The question is which of 8 crystals that contain antimony has a volume per atom of 43.1 Å³, within 0.7 Å³. The volume per atom is calculated with PET-MAD-S 1.6 in UPET, one candidate at a time. For every candidate, the mean atomic mass is known in advance:

```
candidate	structure	mean atomic mass (u)
La2SbClF2	P4mm	78.8
Cs4Ag2BiSb	Amm2	134.8
Al3Ga2SbAs4	R3m	64.2
AlIn4SbN6	P3m1	57.7
TaNbVSbO10	Pm	43.3
GaInSbN	Cm	80.1
AlGaIn2Sb4	R3m	101.7
Al5GaSb5As	Pmm2	74.0
```

Earlier results for crystals that contain antimony show that those with a higher mean atomic mass mostly have a larger volume per atom. I used this to choose the candidates.

The first candidate is AlGaIn2Sb4, with a volume per atom of 32.1 Å³.

Below the target. Cs4Ag2BiSb has a higher mean atomic mass, 134.8 u, and gives 42.9 Å³.

This crystal is the one being sought, so the search ends after two runs.